Calculations with PBEsol in the unnamed plane-wave code are used to determine the thickness of a film with (001) faces at which TiSi2 (Fddd) has a work function of 3.700 eV, within 0.005 eV. Calculations are available only at 4.2, 8.5, 12.7 and 17 Å, so the question can be answered only for these settings.

Starting at 4.2 Å, the calculation returns 4.059 eV. Because the opening run at the extreme end of the range already produced a value above the target, the search could move in one direction only. At 12.7 Å the result was 3.713 eV. Since the last step did not go far enough, the setting is moved further in the same direction, to 17 Å, where the result is 3.701 eV. With this value inside the tolerance, no further runs are needed.